### Formation energy as a selection criterion for crystals of space group Pmm2

Which of 13 crystals of space group Pmm2 has a formation energy of −1.567 eV/atom, within 0.090 eV/atom? The formation energy is calculated with PBE in VASP, one candidate at a time. Earlier calculations give the following values of mean nearest-neighbour distance for the candidates.

| candidate | mean nearest-neighbour distance (Å) |
|---|---|
| In3CuAg3Sn | 2.8210 |
| TaVO5 | 1.8072 |
| Cu3Ag3Sn2 | 2.7990 |
| RbLuTeSe | 2.9248 |
| HfTiGe2O6 | 1.9625 |
| AlGaIn2P4 | 2.4438 |
| CsBiTeSe | 3.0734 |
| TiNbW2Si4 | 2.5830 |
| In2Ag4SnSb | 2.9256 |
| Sc6AlGaN8 | 2.1894 |
| MgCuSeS | 2.3644 |
| AlCo | 2.4301 |
| CuIrW2 | 2.7172 |

The choice is guided by a trend seen in earlier results for crystals of space group Pmm2: where the mean nearest-neighbour distance is larger, the formation energy is mostly higher.

1. The calculation for TiNbW2Si4, the first candidate, gives a formation energy of −0.240 eV/atom.
2. A candidate with a smaller mean nearest-neighbour distance should bring the value down. The next one is HfTiGe2O6, whose mean nearest-neighbour distance is 1.9625 Å, and it gives −2.268 eV/atom.
3. A straight line through the last two results puts the target at a mean nearest-neighbour distance of about 2.1770 Å. Of the remaining candidates, Sc6AlGaN8 comes nearest (2.1894 Å) and gives −1.526 eV/atom.

With a result this close to −1.567 eV/atom, this crystal is the one looked for, and the search is complete.